Al5AsP4 (Imm2): which strain along [100] under uniaxial stress gave the mean nearest-neighbour distance we were after

The question was at which strain along [100] under uniaxial stress the mean nearest-neighbour distance of Al5AsP4 (Imm2) would reach 2.371 Å, within 0.001 Å, and we answered it with PET-MAD-S 1.6 calculations in UPET. Only the settings -3, -2, -1 and 0 % are admissible for the calculations.

Our first try was at 0 %, which came out at 2.379 Å. Since stretching a crystal usually moves its atoms apart, and our value was too high, we went to −1 % next. It came out at 2.377 Å. The last change helped but fell short, so the next run went further, at −2 %, and gave 2.371 Å. So we had hit the target within the tolerance and stopped.